### Tuning the volume per atom of LiAg3 (Fmmm) by share of Ag replaced by Au

For LiAg3 (Fmmm), the question was at which share of Ag replaced by Au its volume per atom would equal 15.58 Å³, to within 0.01 Å³. Runs with LDA in VASP were made to answer it. Only the settings 0, 33.3, 66.7, 83.3 and 100 % were available for the runs.

At 33.3 %, the first run gave 15.39 Å³. Too low a value had been obtained, and with only one run the direction was unclear. At 66.7 %, the second run gave 15.48 Å³.

Since the last step had not gone far enough, the search continued in the same direction to 83.3 %, which gave 15.52 Å³. Continuing in the same direction as the last step, a run at 100 % gave 15.57 Å³. The search was therefore finished, having reached 15.58 Å³ within the tolerance.

All runs described above are listed below in the order in which they were carried out.

\begin{tabular}{lr}
\hline
share replaced (\%) & volume per atom (Å³) \\
\hline
33.3 & 15.39 \\
66.7 & 15.48 \\
83.3 & 15.52 \\
100 & 15.57 \\
\hline
\end{tabular}